# Finding a crystal with a target band gap among crystals that contain mercury

The aim is to find, among 12 crystals that contain mercury, a crystal whose band gap is 0.82 eV to within 0.04 eV. The band gap was computed with PBEsol+D3(BJ) in GPAW, one candidate at a time.

For each candidate, the volume per atom is already known from earlier calculations, as listed below.

<table>
<tr><th>candidate</th><th>volume per atom (Å³)</th></tr>
<tr><td>Hg2SeS (P-4m2)</td><td>26.487</td></tr>
<tr><td>Zn3HgS4 (P3m1)</td><td>20.053</td></tr>
<tr><td>CaHg (CsCl type)</td><td>24.493</td></tr>
<tr><td>CdHgS2 (P-4m2)</td><td>24.392</td></tr>
<tr><td>BaHg3 (Cu3Au type)</td><td>27.661</td></tr>
<tr><td>HgF2 (fluorite)</td><td>14.012</td></tr>
<tr><td>Hg4TeSe3 (P-43m)</td><td>29.366</td></tr>
<tr><td>CdHgS2 (R3m)</td><td>24.408</td></tr>
<tr><td>Cd3HgTeSe3 (P3m1)</td><td>28.685</td></tr>
<tr><td>Hg4TeSe3 (P3m1)</td><td>29.421</td></tr>
<tr><td>AlHgAsSe (R3m)</td><td>24.753</td></tr>
<tr><td>ZnHgS2 (R3m)</td><td>21.599</td></tr>
</table>

In earlier results for crystals that contain mercury, the volume per atom and the band gap mostly move in opposite directions, so that a larger volume per atom goes with a smaller band gap. We use this to pick candidates. The search begins with Cd3HgTeSe3. Its band gap is 0.00 eV. This is below the target, so we turned to Zn3HgS4, whose volume per atom of 20.053 Å³ is smaller. Its result is 0.91 eV. A straight line through the last two results puts the target at a volume per atom of about 20.907 Å³. Of the candidates left, ZnHgS2 comes nearest (21.599 Å³), and it gives 0.44 eV. The search did not yield a suitable crystal for the target of 0.82 eV. Based on the values obtained and the rule used to choose candidates, such a crystal should have a volume per atom between 20.053 Å³ and 21.599 Å³. There is no untried candidate in this range. The nearest value was that of Zn3HgS4, 0.91 eV.